Our task is to find the pressure at which HfSi2GeO8 (Pmmm) has a minimum direct gap of 1.43 eV, within 0.01 eV. Calculations with PBEsol, run in GPAW 26.7.0 with local orbitals, will answer it. Before these calculations, the structures were relaxed with a different method, r2SCAN. We can carry out runs at 0, 5, 10 and 20 GPa and at no other settings.

We begin at 0 GPa and obtain 1.41 eV. Starting at an end of the range gave a value that was too low. That leaves a single direction to search in, and the next choice is 10 GPa. It yields 1.51 eV. The target lies between the results at 0 GPa and 10 GPa, so we try 5 GPa, which lies between them. It gives 1.46 eV. Linear interpolation between 0 GPa and 5 GPa suggests the target of 1.43 eV would be reached at about 2.0 GPa, but that is not one of the available settings. Neither 0 GPa nor 5 GPa lands within the tolerance. The closer one is 0 GPa, which gives 1.41 eV.